Selecting among films that contain zinc by band gap

Among 11 films that contain zinc, we want the one whose band gap lies within 0.10 eV of 1.75 eV. We calculate the band gap for one candidate at a time with PBE, using Quantum ESPRESSO 7.5.

The table below lists the mean nearest-neighbour distance of each candidate, taken from earlier calculations.

```json
[
  {"candidate": "Hf4ZnSi(100)", "crystal structure": "I422", "film": "13.2 Å", "mean nearest-neighbour distance (Å)": 2.7251},
  {"candidate": "MgZnCdTe3(11-20)", "crystal structure": "P3m1", "film": "9.1 Å", "mean nearest-neighbour distance (Å)": 2.7144},
  {"candidate": "LaZn2InAs(100)", "crystal structure": "P4/nmm", "film": "7.1 Å", "mean nearest-neighbour distance (Å)": 2.7773},
  {"candidate": "ZnHg2Te3(010)", "crystal structure": "Imm2", "film": "13.8 Å", "mean nearest-neighbour distance (Å)": 2.7357},
  {"candidate": "Zn3Se2S(11-20)", "crystal structure": "P3m1", "film": "4.0 Å", "mean nearest-neighbour distance (Å)": 2.3366},
  {"candidate": "MgZnO2(11-20)", "crystal structure": "R-3m", "film": "9.1 Å", "mean nearest-neighbour distance (Å)": 2.0520},
  {"candidate": "ZnS(11-20)", "crystal structure": "R3m", "film": "3.8 Å", "mean nearest-neighbour distance (Å)": 2.2665},
  {"candidate": "BaHfZn2(110)", "crystal structure": "P4/mmm", "film": "7.5 Å", "mean nearest-neighbour distance (Å)": 2.9500},
  {"candidate": "Zn4CdSe5(11-20)", "crystal structure": "R3m", "film": "6.2 Å", "mean nearest-neighbour distance (Å)": 2.4538},
  {"candidate": "Mg3Zn2O5(110)", "crystal structure": "I4/mmm", "film": "4.3 Å", "mean nearest-neighbour distance (Å)": 2.1238},
  {"candidate": "ZnHg4Se5(11-20)", "crystal structure": "R3m", "film": "8.7 Å", "mean nearest-neighbour distance (Å)": 2.5749}
]
```

In earlier results for films that contain zinc, candidates with a larger mean nearest-neighbour distance mostly showed a smaller band gap. That trend guides the selection here. We start with Hf4ZnSi(100). It gives 0.00 eV. To bring the value up toward the target, we try a smaller mean nearest-neighbour distance. ZnS(11-20), at 2.2665 Å, gives 2.96 eV. A straight line through the last two results suggests a mean nearest-neighbour distance near 2.4540 Å. Zn4CdSe5(11-20), at 2.4538 Å, is the nearest remaining candidate and yields 1.76 eV. That meets the requirement, and this crystal is the one the search was after. The search took three runs.